We determine the biaxial strain in the (0001) plane at which the minimum direct gap of In2SeS (P-6m2) reaches 0.62 eV within 0.04 eV, using r2SCAN+rVV10 calculations in VASP 6.6.1. Calculations are available only at the following settings: -2, -1, 0 and +2 %.

The first run, at -2 %, gives 1.34 eV. An extreme setting was tried first. Its result was too high, which leaves only the settings on one side of it. Of these, 0 % is run next and gives 0.97 eV.

The linear estimate is +1.9 %. The nearest setting, +2 %, is calculated next and gives 0.60 eV. This meets the target of 0.62 eV within tolerance, and the search stops.